The aim is to find the strain along [11-20] under uniaxial stress at which the band gap of GaInP2 (P3m1) reaches 1.450 eV, to within 0.010 eV. Calculations with HSE06@PBE in GPAW are used for this. Structures come from an earlier relaxation with PBEsol. Calculations are restricted to 0, +1, +2 and +3 %, with no values in between.

A first run at +2 % yields 1.283 eV. This is too low, and one run does not show which way to move, so a second run is made at +3 %. It gives 1.196 eV. A linear estimate from the last two runs puts the target near +0.1 %. The closest setting available, 0 %, gives 1.454 eV. That meets the target of 1.450 eV within the tolerance, and the search stops after three runs.